To find a crystal among 12 crystals of four elements whose minimum direct gap is 4.849 eV, within 0.100 eV, we run HSE06@PBE calculations in GPAW 26.7.0 for one candidate at a time. The geometries used here come from an earlier relaxation with PBE+D3(BJ). We already know the mean atomic mass of every candidate, as the table below shows.

```
candidate	mean atomic mass (u)
PtSnSeS3 (P3m1)	81.5
AgBiTeSe (R3m)	130.9
CaMgH4O4 (C2/m)	13.2
W3MoSe2S6 (Cm)	83.1
Na4SrS2F2 (P4/mmm)	31.3
LuAgPF (R3m)	83.2
Sb2SeSI2 (Pmn2_1)	101.4
Mo2TeSe2S (P3m1)	84.9
Al2GaBN4 (Pmm2)	23.8
HfSn4Se2S8 (P3m1)	71.2
Ga4Te2SeS (Pm)	80.6
AlGaIn2Se6 (Cm)	80.0
```

The choice is guided by a trend seen in earlier results for crystals of four elements: a higher mean atomic mass mostly comes with a smaller minimum direct gap.

A first calculation for AgBiTeSe yields a minimum direct gap of 1.322 eV. The value lies below the target, so the next candidate should have a lower mean atomic mass. We choose Na4SrS2F2 (31.3 u) and obtain 2.743 eV. The result is too low. Following the rule of thumb, we pick CaMgH4O4, which has a lower mean atomic mass of 13.2 u, and obtain 5.914 eV. From a linear estimate based on the last two candidates, a mean atomic mass of about 19.3 u should meet the target. The nearest remaining crystal is Al2GaBN4, with 23.8 u, and its result is 3.845 eV. A search of this kind can end without a result, and this one did. The rule that steered the search, together with the values already obtained, places the wanted mean atomic mass between 13.2 u and 23.8 u. None of the remaining candidates lies in that interval, and the closest result, 3.845 eV, belonged to Al2GaBN4.